The goal is to find, among 13 crystals that contain zinc, a crystal whose formation energy is −0.9922 eV/atom to within 0.0700 eV/atom. The formation energy was computed with MACE-MPA-0+D3(BJ) in MACE, candidate by candidate.

These are the volume per atom values from earlier calculations, one per candidate:

```json
[
  {"candidate": "MgZn4O5", "structure": "I4/mmm", "volume per atom (Å³)": 9.86},
  {"candidate": "Zn5Ge3O8", "structure": "Pm", "volume per atom (Å³)": 13.73},
  {"candidate": "MgZnSe2", "structure": "R3m", "volume per atom (Å³)": 24.44},
  {"candidate": "MgZn4Te5", "structure": "R3m", "volume per atom (Å³)": 29.53},
  {"candidate": "ZnSnO2", "structure": "P2_1/m", "volume per atom (Å³)": 14.48},
  {"candidate": "CsZnCl3", "structure": "cubic perovskite", "volume per atom (Å³)": 24.92},
  {"candidate": "ZnSnAsP", "structure": "I2_12_12_1", "volume per atom (Å³)": 23.85},
  {"candidate": "ZnAlInO4", "structure": "Imma", "volume per atom (Å³)": 11.30},
  {"candidate": "MgZnCd2Te4", "structure": "P3m1", "volume per atom (Å³)": 33.04},
  {"candidate": "Zn2AlGa2InO8", "structure": "C2/m", "volume per atom (Å³)": 10.95},
  {"candidate": "MgZnI2Br2", "structure": "Pmm2", "volume per atom (Å³)": 33.03},
  {"candidate": "MgZnIn4O8", "structure": "F-43m", "volume per atom (Å³)": 12.92},
  {"candidate": "Mg3Zn3Se4O2", "structure": "R32", "volume per atom (Å³)": 19.13}
]
```

For crystals that contain zinc, earlier results suggest that those with a larger volume per atom mostly have a higher formation energy too. That helps narrow down which candidate to try.

I started with Zn5Ge3O8, which gives −1.3691 eV/atom.

Too low means going to a larger volume per atom. For Mg3Zn3Se4O2 (volume per atom 19.13 Å³) the result is −1.0023 eV/atom.

It's within the tolerance, so this is the one. Total: two runs.